**Dependence of the volume per atom of AlGa2As3 (Imm2) on the biaxial strain in the (001) plane**

At what biaxial strain in the (001) plane does the volume per atom of AlGa2As3 (Imm2) come to 23.476 Å³, within 0.060 Å³? To find out, calculations were run with PBEsol in GPAW. Calculations are available only at the settings 0, +1.5, +3 and +4.5 %.

Starting at 0 %, the calculation produces 23.010 Å³. The value so far is too low. Since stretching a crystal usually gives it more volume, the next run used +1.5 %, which gave 23.358 Å³. A further step in the same direction is needed, as the target was not yet reached. At +3 %, the result is 23.683 Å³. The search ends without a suitable setting. The target of 23.476 Å³ falls between the results for the neighbouring settings +1.5 % and +3 %, yet both lie outside the tolerance. The nearest result is that of +1.5 %, at 23.358 Å³, and linear interpolation places the target at about +2.0 %.